This report follows a search among 10 crystals of three elements. The target is a mean nearest-neighbour distance of 2.78 Å within 0.04 Å, and we calculate each candidate with r2SCAN+rVV10 in VASP.

Below, we list the mean atomic mass of each candidate, available before the search.

| candidate | mean atomic mass (u) |
|---|---|
| RbWO3 (cubic perovskite) | 63.5 |
| SiHCl2 (P2_1/c) | 25.0 |
| PTeI (P3m1) | 95.2 |
| KZnF3 (cubic perovskite) | 32.3 |
| Al5GaP6 (P-4m2) | 32.5 |
| GaBN2 (P-62m) | 27.1 |
| Li2GaPt (F-43m) | 69.7 |
| La3InN (Pm-3m) | 109.1 |
| MgPbO2 (P4/nmm) | 65.9 |
| Ga3AsP2 (I-4m2) | 57.7 |

Among crystals of three elements, a higher mean atomic mass mostly goes with a larger mean nearest-neighbour distance, according to earlier results. The search uses this to pick candidates.

We start with Ga3AsP2, which gives 2.37 Å. Too low. We therefore turn to PTeI, whose mean atomic mass is higher at 95.2 u, and obtain 2.79 Å. This crystal meets the criterion, and the search closes.